Among 10 cadmium-doped crystals, a crystal with a substitution energy of 5.918 eV within 0.200 eV is sought. The substitution energy is obtained for one candidate after another from r2SCAN+D3(BJ) calculations in the unnamed code.

The candidates and their distance to the site's neighbours, as obtained in earlier calculations, are listed in the table below.

| candidate | crystal structure | defect | mean distance to neighbours (Å) |
|---|---|---|---|
| ThAl2Au2 | P4/nmm | Cd-doped, cell of 30 atoms | 2.652 |
| Zn2In2S5 | R3m | Cd-doped, cell of 36 atoms | 2.503 |
| Al4Se3S | P3m1 | Cd-doped, cell of 32 atoms | 2.611 |
| In2Ag | I4/mcm | Cd-doped, cell of 24 atoms | 2.978 |
| GaS | R-3m | Cd-doped, cell of 28 atoms | 2.527 |
| Y2O3 | P-3m1 | Cd-doped, cell of 45 atoms | 2.518 |
| Nb2GaC | P6_3/mmc | Cd-doped, cell of 32 atoms | 3.007 |
| ScGaCu2O4 | P-3m1 | Cd-doped, cell of 32 atoms | 2.235 |
| In3Te4 | R-3m | Cd-doped, cell of 28 atoms | 3.013 |
| SiC | P6_3mc | Cd-doped, cell of 48 atoms | 2.156 |

Earlier results for cadmium-doped crystals show that those with a larger distance to the site's neighbours mostly have a lower substitution energy. This guides the choice of the next candidate. For Cd-doped ScGaCu2O4, the first candidate, the calculated substitution energy is 2.540 eV. With the result too low, a candidate with a smaller distance to the site's neighbours is selected, namely Cd-doped SiC at 2.156 Å. It yields 6.025 eV. This is the crystal in question, and no further candidates are examined.